Pressure as a control on the density of MgSnN2 (R3m)

Using PBE in SIESTA 5.4.2, we look for the pressure that brings the density of MgSnN2 (R3m) to 5.170 g/cm³, allowing a tolerance of 0.020 g/cm³. It should be kept in mind that the calculations were restricted to 0, 2.5, 5, 7.5 and 10 GPa.

We begin at 0 GPa, where the calculation yields 4.779 g/cm³. The current value is too low, and the physics offers a clear guide here: pressure raises the density. Following this, the search turns to 2.5 GPa, where the value is 4.887 g/cm³.

Fitting a straight line to the last two results gives an estimate of about 9.1 GPa. The nearest available choice is 10 GPa, where the calculation returns 5.171 g/cm³. With the result now inside the tolerance, the search ends. It required three runs in all.

The runs discussed so far are gathered below, arranged in the sequence in which they were performed.

| pressure (GPa) | density (g/cm³) |
|---|---|
| 0 | 4.779 |
| 2.5 | 4.887 |
| 10 | 5.171 |